Which biaxial strain in the (11-20) plane brings GeTe (R3m) to the wanted in-plane stress?

This report tracks a search: we vary the biaxial strain in the (11-20) plane for GeTe (R3m) until its in-plane stress reaches −1.42 GPa within 0.20 GPa, calculating with PBEsol in GPAW 26.7.0. We restrict the search to -1.6, -0.8, +0.8 and +1.6 %, since the setup allows runs at these settings only.

We start at +0.8 % and get 0.77 GPa. The result so far is too high. Since more stretching needs more tensile stress, the search moves to −0.8 %, which gives −0.86 GPa.

Drawing a straight line through the last two results, we expect the target at about −1.35 %. The closest setting we can use is −1.6 %, which gives −1.81 GPa. Neither −1.6 % nor −0.8 % reaches the tolerance, although −1.42 GPa lies between their results. The search therefore stops with −1.6 % as the nearest setting, giving −1.81 GPa, and estimates by a straight line that the target falls at about −1.27 %.